The aim here is to find the biaxial strain in the (001) plane at which GaCuS2 (I-42d) attains a minimum direct gap of 1.303 eV, to within 0.005 eV. The answer comes from calculations with optB88-vdW+U, run in VASP. Before these calculations, the structures were relaxed with a different method, HSE06. Within this study, a crystal can be computed at -1.5, -0.75, 0, +0.75 and +1.5 % only.

An initial run is made at -1.5 %, and it gives 1.402 eV. Since the first run already used an extreme setting and its result came out too high, there was no choice about the direction of the next step. That step was -0.75 %, with a result of 1.372 eV. A straight line through the last two runs reaches the target at about +0.98 %. The nearest available setting is +0.75 %, which gives 1.317 eV. The change was in the right sense but too small, and the search proceeds further, to +1.5 %, where the result is 1.292 eV. The search ended without a match. The target of 1.303 eV falls between the results for the adjacent settings +0.75 % and +1.5 %, but both miss it by more than the tolerance allows. The nearest result came from +1.5 %, with 1.292 eV. Interpolating linearly between the two suggests the target would be reached at about +1.17 %.